Here the goal is a formation energy of -1.9032 eV/atom, to within 0.1000 eV/atom, and the candidates are 12 crystals of four elements. Using MACE-MPA-0+D3(BJ) in MACE 0.3.16, we calculate them one at a time.

The volume per atom of every candidate is known from previous calculations. Here they are:

| candidate | structure | volume per atom (Å³) |
|---|---|---|
| ScAlBi2O6 | R3 | 12.50 |
| Zn2Be3Cd2S7 | R3m | 18.44 |
| NaLiTa2O6 | Cmmm | 11.73 |
| RbZr2InO6 | I-42m | 13.76 |
| GaIn7Te4Se4 | Pm | 31.98 |
| Zn2Sn2As3P | C2 | 24.55 |
| La2SnPbO6 | R-3 | 16.22 |
| ScNbPb2O6 | Pmm2 | 14.07 |
| BiSb3Te4Se2 | Pm | 30.48 |
| NaTaSO2 | P4/mmm | 15.47 |
| SrZrAl2O6 | I-42m | 10.24 |
| CsCdP3O6 | R3 | 17.58 |

The choice is guided by a pattern seen earlier in crystals of four elements. Those whose volume per atom is larger mostly have a higher formation energy. The first candidate is BiSb3Te4Se2, with a formation energy of -0.2411 eV/atom. That is too high, so the next pick has a smaller volume per atom: Zn2Be3Cd2S7, at 18.44 Å³. It gives -0.8261 eV/atom. The value lies above the target. A crystal with a smaller volume per atom should help, so NaLiTa2O6 (11.73 Å³) is next, giving -2.8325 eV/atom. On a straight line through the last two results, the target falls at a volume per atom of about 14.84 Å³. So we try NaTaSO2, the closest one left at 15.47 Å³, and get -2.1919 eV/atom. The last two results, joined by a straight line, reach the target at a volume per atom of about 17.16 Å³. Among the remaining crystals, CsCdP3O6 is nearest with 17.58 Å³, giving -1.8640 eV/atom. That matches the target of -1.9032 eV/atom, so this crystal is the one the search was after.